Which of 13 crystals that contain sulfur has a minimum direct gap of 2.261 eV, within 0.100 eV? We calculate the minimum direct gap for one candidate at a time, with MS2 in VASP. The structures themselves were not relaxed here. That was done before, with PBE. The mean atomic mass of every candidate is already known. The table lists it.

```
candidate          mean atomic mass (u)
In4SeS5 (C2)                      69.86
Ge5Te2SeS2 (I4mm)                 76.14
Pb2SeS (Pmm2)                    131.36
Ge2CSO (Cc)                       41.07
ZrHfGe2S8 (P2)                    55.95
Sn5Te2SeS2 (I4mm)                 99.18
SiS2 (I-42d)                      30.74
Pb4SeS3 (R-3m)                   125.49
CdHgS2 (P-4m2)                    94.28
Mg3Se2S (P3m1)                    43.82
Zn2SeS (P3m1)                     60.45
ScAlGaInS6 (R3)                   44.88
ZnHgSiS4 (I-4)                    60.33
```

A rule of thumb guides the next pick. In earlier results for crystals that contain sulfur, those with a higher mean atomic mass mostly have a smaller minimum direct gap. The search begins with Zn2SeS. The calculation gives 1.760 eV. That falls short. Next is ScAlGaInS6, whose mean atomic mass is lower at 44.88 u. The calculation yields 2.178 eV. This is the crystal the search was looking for.